Which of 15 crystals that contain sulfur has a minimum direct gap of 1.526 eV, within 0.100 eV? To find out, the minimum direct gap is calculated with PBEsol in FLEUR MaX-R8.1, one candidate at a time. These calculations start from structures that had already been relaxed with LDA.

We already have the mean atomic mass of each crystal, as listed here.

| candidate | structure | mean atomic mass (u) |
|---|---|---|
| ZnS | wurtzite | 48.7 |
| MgS | wurtzite | 28.2 |
| Pb4Te2SeS | C2/m | 149.4 |
| La2S3 | Pnma | 74.8 |
| Na2Bi2Se3S | Imm2 | 91.6 |
| ZnS | zinc blende | 48.7 |
| Zr2SN2 | P6_3/mmc | 48.5 |
| Sc2SeS2 | I-4m2 | 46.6 |
| BaCuSF | P4/nmm | 63.0 |
| CdS | wurtzite | 72.2 |
| K2S | antifluorite | 36.8 |
| Li2Bi2Se3S | Imm2 | 87.6 |
| Pb4Te2SeS | R3m | 149.4 |
| Zn2TeS | P3m1 | 72.6 |
| CaZnSeS | P3m1 | 54.1 |

Earlier results for crystals that contain sulfur show that those with a higher mean atomic mass mostly have a smaller minimum direct gap. This guides the choice of the next candidate.

The first candidate is Na2Bi2Se3S, with a minimum direct gap of 0.727 eV. The result lies below the target. We move to a crystal with a lower mean atomic mass, BaCuSF (63.0 u), and get 1.456 eV. The value lies within the tolerance, which makes this crystal the answer to the search.